The search described below seeks the biaxial strain in the (0001) plane at which VS2 (CdI2 type) has a volume per atom of 15.78 Å³, within 0.03 Å³, with every run done with LDA in CP2K. Runs are available at 0, +1.2, +2.4 and +3.6 % and at no other settings, which means the setting in question can only be one of these.

The initial run is made at 0 % and gives 15.53 Å³.
It is known that stretching a crystal usually gives it more volume. With the current value too low, this pointed the search toward +1.2 %, and the run there gave 15.77 Å³.
This lies within the tolerance, so the search ends here after two runs.